Goal for TiTaWMo (Pmmn): find the strain along [100] under uniaxial stress at which its transverse strain reaches -1.09 %, within 0.10 %. We calculate this with EAM in LAMMPS 22 Jul 2025. The available settings are limited to -3, -1.5, +1.5 and +3 %, and the answer must be sought among these.

Starting point +1.5 %, result -0.53 %. With the value too high and knowing that a crystal that is stretched in one direction usually shrinks across it, we step over to +3 %. That run gives -1.06 %. That is within the tolerance, so the search stops here after two runs.